Finding the biaxial strain in the (110) plane at which SrCu2O2 (I4_1/amd) has a desired density

The aim was to find the biaxial strain in the (110) plane at which SrCu2O2 (I4_1/amd) attained a density of 5.46 g/cm³ within 0.01 g/cm³. Calculations were performed with PBE+D4 in CP2K. Only the settings -2, -1, 0, +1 and +2 % were available for the calculations.

The search began at +2 %, which gave 5.42 g/cm³. Because stretching a crystal usually lowers its density and the last result was too low, the search proceeded to +1 %. This run gave 5.46 g/cm³. The target of 5.46 g/cm³ was thus met within the tolerance, and no further runs were made.